**Searching over the share of Sc replaced by Al for a wanted mean nearest-neighbour distance of ScN (rock salt)**

We vary the share of Sc replaced by Al for ScN (rock salt). The goal is a mean nearest-neighbour distance of 2.1279 Å, within 0.0100 Å. The calculations use LDA in GPAW. Only a fixed set of settings is available. These are 0, 25, 50, 75 and 100 %.

A first run at 75 % gives 2.0757 Å. The value falls short of the target. A second run is needed to see the trend. At 100 % we get 2.0094 Å. By a straight line through the last two points, the target lies at about 55 %. We run at 50 %, the nearest setting. This gives 2.1260 Å. The value lies within the tolerance. We stop after three runs.